For ZrPtSi2 (Pmn2_1), we want the share of Si replaced by As at which its distance to the site's neighbours equals 2.664 Å within 0.010 Å. Runs with LDA in VASP 6.6.1 settle this. Calculations were possible only at 0, 6.25, 12.5 and 25 %.

At 6.25 %, the first calculation gives 2.719 Å. Since the value is too high and one run leaves the direction open, we add a run at 12.5 %, giving 2.767 Å.

That moved away from the target, so the next run is on the other side, at 0 %, with 2.658 Å. That is close enough to the target of 2.664 Å, and the search stops after three runs. Interpolation between the runs puts the point of exactly 2.664 Å at about 0.61 %.